# Screening crystals that contain arsenic by minimum direct gap

Among 15 crystals that contain arsenic, the aim is one with a minimum direct gap of 0.47 eV, within 0.05 eV. Candidates are calculated one after another with optB88-vdW in CP2K. The geometries come from a prior relaxation with PBEsol.

Below is the mean atomic mass of each candidate, which is already known.

| candidate | structure | mean atomic mass (u) |
|---|---|---|
| Ga5SbAs2P2 | I-4m2 | 68.22 |
| Al2SbAs | R3m | 62.66 |
| Al2GaAs3 | Imm2 | 58.08 |
| Al5Sb3As2 | I-4m2 | 65.00 |
| BaCa2As2 | P-3m1 | 73.47 |
| AlTlAsP | P3m1 | 84.31 |
| Ga5As4P | R3m | 67.93 |
| AlGa4As3P2 | R3m | 59.26 |
| BaMg2As2 | P-3m1 | 67.16 |
| BaCd2As2 | P-3m1 | 102.40 |
| Al5As2P3 | I-4m2 | 37.77 |
| Al5In3Sb4As2P2 | Cm | 73.64 |
| Ga3AlAs4 | P3m1 | 66.98 |
| Sr2ZnAsP | Cmc2_1 | 69.30 |
| Al5InAs6 | P31m | 58.27 |

For crystals that contain arsenic, earlier results show a smaller minimum direct gap mostly in those with a higher mean atomic mass. The search follows this.

For Al2GaAs3, the first candidate, the result is 1.36 eV. Too high. I moved to a higher mean atomic mass with AlTlAsP (84.31 u), which gives 0.16 eV. The last two results give a linear estimate of about 77.53 u for the mean atomic mass. Among the remaining candidates, Al5In3Sb4As2P2 is nearest at 73.64 u. It gives 0.50 eV. That meets the target of 0.47 eV, and the search stops after three runs.